At which strain along [001] under uniaxial stress does the transverse strain of PtIrWMo (Pmm2) reach -0.28 %, within 0.05 %? This is determined by calculations with MACE-MPA-0 in MACE 0.3.16. No settings other than -2, -1, +1 and +2 % can be run.

At +2 %, -0.49 % is obtained. Because a crystal that is stretched in one direction usually shrinks across it, and the value obtained so far is too low, the search was moved to -1 %. This run gave 0.27 %.

The last two runs, joined by a straight line, put the target near +1.2 %. At +1 %, the nearest available setting, -0.25 % is obtained. This falls within the tolerance, so no further settings were tried.